The aim is a band gap of 1.5 eV for InP (zinc blende), within 0.1 eV, and the setting to vary is the share of P replaced by As. Each run is a HISS calculation in the unnamed plane-wave code. For the structures I relied on a prior relaxation with r2SCAN, a separate method from the one behind these numbers. Keep in mind that the only settings I am able to compute are 0, 25, 50, 75 and 100 %.

To start, I take 100 % and get 0.7 eV. My first run used a setting at one end of the range, and the value came out too low. That leaves settings on one side only, so I try 75 % next, which gives 1.0 eV. A straight line through the last two runs reaches the target at about 33 %. The nearest setting available is 25 %, which gives 1.5 eV. This is near enough to 1.5 eV, and the search is finished.